Candidates from crystals that contain nitrogen for a required Young's modulus

Candidates: 13 crystals that contain nitrogen. Wanted: a Young's modulus of 208 GPa, allowing 10 GPa. Each is calculated in turn with PET-OMAD-S in UPET 0.3.1. From previous calculations, the volume per atom of each candidate is as follows.

| candidate | structure | volume per atom (Å³) |
|---|---|---|
| CuSbN2 | I-42d | 13.1 |
| Li2PbPN | P4/mmm | 15.2 |
| Ti4V3N7 | C2/m | 8.9 |
| MgZn2Si3N6 | P31m | 10.6 |
| GaInAsN | I2_12_12_1 | 18.4 |
| Ge3Sn3N8 | C2 | 13.0 |
| GaInAsN | R3m | 18.7 |
| AlGa2BN4 | P3m1 | 9.8 |
| AlGa4InN6 | P3 | 11.8 |
| Nb3CN2 | C2/m | 10.7 |
| Ti2VCN2 | I4mm | 9.2 |
| Mg3Si2GeN6 | P31m | 11.2 |
| Zr4TeSeN4 | C2/m | 15.7 |

Within crystals that contain nitrogen, earlier results suggest that a larger volume per atom mostly means a lower Young's modulus. Candidates picked with that in mind.

Began with GaInAsN (R3m) and got 46 GPa. The value is too low, so the next pick has a smaller volume per atom. CuSbN2, with 13.1 Å³, gives 96 GPa. Result below target. Next candidate AlGa2BN4, whose volume per atom of 9.8 Å³ is smaller. It gives 204 GPa. This crystal meets the target of 208 GPa. Search ended after three runs.